The question is at which strain along [010] under uniaxial stress the volume per atom of TaNbO4 (Pmmm) reaches 11.74 Å³, within 0.02 Å³. I approached it with PBEsol calculations in VASP 6.6.1. Runs are possible at -2.4, -1.2, 0, +1.2 and +2.4 % and at no other settings.

At -2.4 %, the calculation gives 11.54 Å³. Because stretching a crystal usually gives it more volume, and the current value is too low, the appropriate next step is 0 %. The run there gives 11.67 Å³. Linearly, the target would be reached at about +1.3 %. The nearest setting available is +1.2 %, and it yields 11.75 Å³. That is close enough to the target of 11.74 Å³, and the search concludes after three runs.

For completeness, the runs are listed here in the order in which they were done.

<table>
<tr><th>strain (%)</th><th>volume per atom (Å³)</th></tr>
<tr><td>-2.4</td><td>11.54</td></tr>
<tr><td>0</td><td>11.67</td></tr>
<tr><td>1.2</td><td>11.75</td></tr>
</table>